Starting from 12 crystals that contain nitrogen, candidates were calculated one by one with PBE+D3(BJ) in CP2K 2026.2 to find one with an effective electron mass of 0.59 mₑ, within 0.02 mₑ. The structures used here had first been relaxed with PBEsol.

The minimum direct gap of each candidate was known from earlier calculations and is listed below.

\begin{tabular}{lr}
\hline
candidate & minimum direct gap (eV) \\
\hline
Li2Mg2PN (R3m) & 0.5 \\
CsTeCN (Pnma) & 3.1 \\
AlB2N3 (I-4m2) & 3.6 \\
AlGaInN3 (P3m1) & 0.8 \\
Li3N (P6\_3/mmc) & 2.2 \\
Ga2InN3 (R3) & 0.9 \\
CsCNO (Pnma) & 4.6 \\
Si2GeN4 (Cc) & 3.6 \\
Al3GaIn2N6 (Cm) & 1.6 \\
Sn3N4 (P31c) & 0.5 \\
Al2Ga3InN6 (Cm) & 1.8 \\
SiGeSnN4 (Cm) & 1.3 \\
\hline
\end{tabular}

Earlier results for crystals that contain nitrogen showed that those with a larger minimum direct gap mostly had a larger effective electron mass. This guided the choice of candidates.

Ga2InN3 was taken as the first candidate. Its effective electron mass was 0.10 mₑ.

The value fell short of the target, so the search moved to a larger minimum direct gap, taking Si2GeN4 (3.6 eV). It gave 0.49 mₑ.

The straight line through the two latest results met the target at a minimum direct gap of about 4.3 eV, and CsCNO, at 4.6 eV, was the nearest candidate left. It gave 0.58 mₑ.

This was the crystal that had been looked for, and the search ended after three runs.